Screening crystals with the rock-salt structure for a target density

The aim was to identify, among 14 crystals with the rock-salt structure, a crystal whose density is 9.84 g/cm³ to within 0.20 g/cm³, with each candidate calculated in turn by r2SCAN+D3(BJ) in GPAW 26.7.0. The mean atomic mass of each candidate, which was already known, is listed in the following table.

```
candidate	mean atomic mass (u)
SrSe	83.3
CsCl	84.2
LiCl	21.2
CaO	28.0
HBr	40.5
AlAs	51.0
CuI	95.2
AlSb	74.4
HgTe	164.1
BaSe	108.2
BN	12.4
CaS	36.1
BiI	167.9
RbH	43.2
```

For crystals with the rock-salt structure, earlier results indicate that the density is mostly higher where the mean atomic mass is higher. We use this to guide the choice.

We began with CaO, whose density comes out as 3.40 g/cm³. The value lies below the target, and the next candidate, HgTe, has a higher mean atomic mass of 164.1 u. It yields 9.81 g/cm³. This matches the target of 9.84 g/cm³ within the tolerance, so this crystal is the one in question.